Searching crystals of space group Cmc2_1 for a given minimum direct gap

The task is to find, among 11 crystals of space group Cmc2_1, one whose minimum direct gap is 0.6 eV to within 0.1 eV. Each candidate is calculated separately with PBE in Quantum ESPRESSO. Below, each candidate is listed with its mean atomic mass, which is known beforehand.

```
candidate  mean atomic mass (u)
HfSiTe4                     119
NaGe2N3                      35
TaBiO4                       76
Li4ZrS3O                     26
Cs2PbO3                      87
ZrGeTe4                     112
K2PbO3                       56
Si2As2O                      44
SiAs2O5                      32
Rb2PbO3                      71
TaAlO4                       45
```

In crystals of space group Cmc2_1, as earlier results show, the minimum direct gap is mostly smaller where the mean atomic mass is higher. This points to which candidate to take.

First, Cs2PbO3 is calculated. The result is 1.5 eV.

This is too high, so the next candidate should have a higher mean atomic mass: ZrGeTe4, with 112 u. It gives 0.5 eV.

Its value matches the target of 0.6 eV within the tolerance, and the search stops after two runs.